# Which of the point defects in crystals that contain silicon meets a target gap between filled and empty levels

Here we search 8 point defects in crystals that contain silicon for a gap between filled and empty levels of 5.9 eV, to within 0.2 eV. Each candidate is calculated in turn with r2SCAN+SOC, using the unnamed plane-wave code. Here is the distance to the site's neighbours for each candidate, taken from earlier calculations.

```
candidate   crystal structure                      defect  mean distance to neighbours (Å)
Ba3SiO5                I4/mcm  Se-doped, cell of 36 atoms                            2.227
CaLi2SiO4               I-42m  Ge-doped, cell of 32 atoms                            1.753
SiC                       R3m  Bi-doped, cell of 40 atoms                            2.159
WSi2                   P6_222                     5.56% S                            2.645
Zn2Si2As3P                 C2  Te-doped, cell of 32 atoms                            2.625
BeAg2SiS4                 I-4  Ge-doped, cell of 40 atoms                            2.229
In2Si2O7                 C2/m  Sb-doped, cell of 55 atoms                            2.280
SiO2                   P3_221  Se-doped, cell of 27 atoms                            2.241
```

In earlier results for point defects in crystals that contain silicon, a smaller gap between filled and empty levels mostly came with a larger distance to the site's neighbours, so the distance to the site's neighbours serves as a guide.

1. For the first candidate, Se-doped Ba3SiO5, the calculated gap between filled and empty levels is 4.0 eV.
2. Since the value falls short, we turn to Bi-doped SiC, with a smaller distance to the site's neighbours of 2.159 Å. The result is 0.0 eV.
3. Contrary to the rule of thumb, Bi-doped SiC moved the result away from the target. Other factors besides distance to the site's neighbours are at work, so the search continues. Since the value falls short, we turn to Ge-doped CaLi2SiO4, with a smaller distance to the site's neighbours of 1.753 Å. The result is 5.8 eV.

This crystal meets the target, so the search is done.